We searched for the biaxial strain in the (0001) plane that brings the mean nearest-neighbour distance of TiSe2 (P6_3mc) to 2.5416 Å within 0.0010 Å, using rev-vdW-DF2 in VASP. We can run at -3, -2, -1 and 0 % and at no other setting.

The run at 0 % comes first and gives 2.5542 Å. Because stretching a crystal usually moves its atoms apart, a result that is too high points to -2 %. That run gives 2.5417 Å. The target, 2.5416 Å, is met within tolerance, and the search ends.